Calculations with r2SCAN in VASP were used to determine the pressure at which the density of C (diamond) reaches 3.570 g/cm³, within 0.005 g/cm³. No settings other than 0, 3, 6, 9 and 12 GPa were considered in the calculations.

The value obtained in the first run, at 12 GPa, is 3.618 g/cm³. The next run used 6 GPa, which gave 3.573 g/cm³. This setting was chosen on the side indicated by physics, since pressure raises the density and the preceding value was too high. This value lies within the tolerance, so the search was concluded after two runs.